Goal: a volume per atom of 29.9 Å³, within 0.6 Å³, among 13 crystals of four elements. Candidates are calculated singly with LDA in CP2K. The table below lists the mean atomic mass of every candidate, known beforehand.

```
candidate           mean atomic mass (u)
Al2InBAs4 (P3m1)                   59.91
Al8Si2GeC3 (Cm)                    27.19
MgZnSeS (P3m1)                     50.18
SnPb2TeS2 (Imm2)                  120.80
YAlInN3 (I4mm)                     45.45
Al2GaInSb4 (Cm)                    90.69
Ga2In4As5P (P3m1)                  83.69
AlGa2Sb4As (P-4m2)                 91.05
Ti2BrN2Cl (Pmm2)                   39.85
Ti2As3P2I3 (Cm)                    76.31
GaInGe2Se5 (P3m1)                  80.52
VCuSeS (Pmm2)                      56.38
GaIn4SbAs4 (Imm2)                  95.05
```

The choice of candidate rests on a trend from earlier results for crystals of four elements. Those with a higher mean atomic mass mostly show a larger volume per atom. The first candidate is MgZnSeS, with a volume per atom of 22.1 Å³. The value falls short of the target. A crystal with a higher mean atomic mass is next, AlGa2Sb4As with 91.05 u, and it gives 29.3 Å³. The match is within the tolerance, so the search over crystals is complete.